We now use VASP and PBE to find out at what pressure the volume per atom of Y2MgGeS6 (P-6m2) comes to 23.0 Å³, allowing a tolerance of 0.1 Å³. Runs are possible at 0, 2, 4 and 8 GPa, and at no other settings in between or beyond these.

Starting at 0 GPa, we obtain 23.7 Å³.

At the moment the value is too high. It helps to recall that pressure lowers the volume per atom. Following this, we choose 2 GPa, and the result is 23.0 Å³.

That falls within the tolerance, and the search is complete.